This entry searches 13 films that contain niobium for one with a work function of 4.63 eV, within 0.03 eV. Each candidate is calculated in turn with PBE in Quantum ESPRESSO 7.5.

The table below lists the mean nearest-neighbour distance of each candidate, taken from earlier calculations.

| candidate | crystal structure | film | mean nearest-neighbour distance (Å) |
|---|---|---|---|
| Nb2C(11-20) | CdI2 type | 4.7 Å | 2.10 |
| NbAl2Ni(100) | I-4m2 | 3.8 Å | 2.54 |
| TaNbCN(11-20) | R3m | 4.7 Å | 2.14 |
| NbC(0001) | P6_3/mmc | 4.4 Å | 2.15 |
| NbMnN(110) | I4_1md | 4.5 Å | 1.89 |
| NbMoCN(11-20) | P6_3mc | 7.3 Å | 2.11 |
| HfNbN2(11-20) | P-6m2 | 7.6 Å | 2.13 |
| Ta5NbC6(010) | C2/m | 9.5 Å | 2.17 |
| NbAs2(100) | C2/m | 12.3 Å | 2.64 |
| Hf3NbN4(100) | C2/m | 15.5 Å | 2.18 |
| TiNbGe4(110) | F222 | 6.6 Å | 2.56 |
| HfNb3N4(100) | Imm2 | 7.5 Å | 2.11 |
| ZrNb3C4(11-20) | R-3m | 8.0 Å | 2.16 |

In earlier results for films that contain niobium, the ones with a larger mean nearest-neighbour distance mostly had a larger work function as well. This serves as a guide for the search. The search starts with TiNbGe4(110), which gives 4.34 eV. That is below the target. Next comes NbAs2(100), with a larger mean nearest-neighbour distance of 2.64 Å, and it gives 4.64 eV. That is close enough to 4.63 eV, which makes this the crystal the search was after.